# The biaxial strain in the (001) plane at which In3SbAsP (Cm) attains a given mean nearest-neighbour distance

A search was made for the biaxial strain in the (001) plane at which the mean nearest-neighbour distance of In3SbAsP (Cm) equals 2.645 Å to within 0.001 Å, using MACE-MPA-0 as implemented in MACE. Calculations are available only at -3.6, -2.4, -1.2 and 0 %, so the search is confined to these settings.

The first calculation, at 0 %, gives 2.655 Å. Because stretching a crystal usually moves its atoms apart, a result that is too high points to the side of the range where -1.2 % lies, and the run at that setting gave 2.645 Å. This lies within the tolerance, and the search ended there.